# Crystals that contain scandium with a specified effective electron mass

Problem: which of 11 crystals that contain scandium has an effective electron mass of 0.65 mₑ within 0.06 mₑ? The effective electron mass is calculated one candidate at a time with r2SCAN in VASP. The table lists the band gap of each candidate as obtained in earlier calculations.

| candidate | band gap (eV) |
|---|---|
| YSc2AlO6 (R-3) | 4.888 |
| ScInCu2S4 (P222_1) | 1.215 |
| La2YSc3O9 (P4/mmm) | 3.099 |
| YScGa2O6 (P-3m1) | 3.288 |
| ScAlO3 (R-3) | 5.005 |
| ScInN2 (P2/m) | 1.968 |
| YSc2Al2N5 (C2/m) | 1.189 |
| ScAl6Ga4InN12 (P1) | 3.187 |
| Sc2Al3InCd3O12 (Cm) | 2.321 |
| Sc2Al2In3N7 (R3m) | 2.154 |
| YSc6InN8 (C2/m) | 0.796 |

Rule from earlier results, limited to crystals that contain scandium: a larger band gap mostly goes with a larger effective electron mass. This rule guides the choice.

Run 1: YSc2Al2N5, 0.41 mₑ. Since the value lies below the target, ScInN2 is chosen for its larger band gap of 1.968 eV. It yields 0.48 mₑ. The result falls short of the target. The next candidate has a larger band gap: Sc2Al3InCd3O12 (2.321 eV), giving 0.41 mₑ. Contrary to the guide, Sc2Al3InCd3O12 moves the result away from the target. The band gap is therefore not the only factor, and the search goes on. Since the value lies below the target, La2YSc3O9 is chosen for its larger band gap of 3.099 eV. It yields 0.65 mₑ. This is the crystal sought. The search is complete after four runs.